# Finding a crystal with a chosen elastic constant C12 among crystals with the rock-salt structure

Among 14 crystals with the rock-salt structure, we search for one whose elastic constant C12 is 113 GPa within 5 GPa. The candidates are calculated one by one with SevenNet-l3i5, using SevenNet 0.13.0.

We start from results that are already available. Earlier calculations give the following values of volume per atom for the candidates.

| candidate | volume per atom (Å³) |
|---|---|
| ThN | 17.33 |
| YP | 22.88 |
| GdAs | 25.57 |
| LaTe | 34.20 |
| PbS | 27.12 |
| GdP | 23.49 |
| ZnS | 16.76 |
| ThTe | 31.56 |
| ErS | 20.41 |
| VC | 9.01 |
| NbC | 11.43 |
| TaC | 11.25 |
| PbSe | 30.08 |
| CdSe | 23.76 |

In crystals with the rock-salt structure, as earlier results show, the elastic constant C12 mostly decreases as the volume per atom becomes larger. This served as our guide in the search.

1. First we calculate ThTe and obtain 10 GPa.
2. Since the value is too low, the next choice is ThN, with a smaller volume per atom of 17.33 Å³. Its result is 142 GPa.
3. A linear estimate from the last two results gives a volume per atom of about 20.46 Å³. The closest remaining candidate is ErS, at 20.41 Å³. It gives 51 GPa.

After three runs, the search ends without a match. The results so far and the rule that guided the search both point to a wanted crystal with a volume per atom between 17.33 Å³ and 20.41 Å³, but none of the candidates not yet tried falls in that range. The closest result was that of ThN, at 142 GPa.